We search 13 crystals of space group I-42m that contain tellurium for a formation energy of -0.9008 eV/atom, allowing a tolerance of 0.0200 eV/atom. Each candidate is treated individually with GPAW 26.7.0 at the r2SCAN level. Earlier calculations provide the volume per atom for every candidate, as summarised in the following table.

```
candidate   volume per atom (Å³)
CdCu2SiTe4                27.917
AlGaIn2Te4                30.887
CdCu2GeTe4                28.532
LiAlCd2Te4                32.539
AlCd2AuTe4                32.388
Ca2GaCuTe4                34.995
AlCd2AgTe4                32.762
Li2HgSiTe4                30.685
ZnCu2SiTe4                26.500
ZnCu2GeTe4                27.081
CdCu2PbTe4                30.982
CdCu2SnTe4                30.096
AlCd2CuTe4                30.971
```

Earlier results for crystals of space group I-42m that contain tellurium show that those with a larger volume per atom mostly have a lower formation energy. This tendency guides the choice of candidates.

1. The search starts with AlCd2AuTe4, which gives -0.4588 eV/atom.
2. The value lies above the target. The next candidate, Ca2GaCuTe4, has a larger volume per atom of 34.995 Å³ and gives -0.8884 eV/atom.

Accordingly, this is the crystal in question, and the search ends here.